At which pressure does K2ZrZnO4 (F-43m) reach a lattice parameter a of 8.860 Å, to within 0.010 Å? This is settled by PBEsol calculations run in SIESTA 5.4.2. Runs can be done at 0, 1.5, 3 and 6 GPa only.

Starting point 6 GPa yields 8.662 Å.

Because pressure usually shortens the lattice parameters, a value that is too low means stepping toward 1.5 GPa. Result: 8.827 Å.

Fitting a straight line to the last pair of runs points to about 0.6 GPa. At 0 GPa, the nearest setting on offer, the result is 8.890 Å.

Search ends without a match. The target of 8.860 Å lies between the results for 0 GPa and 1.5 GPa, which are neighbouring settings, but neither is within tolerance. Closest is 0 GPa at 8.890 Å. A straight line between the two results reaches the target at about 0.7 GPa.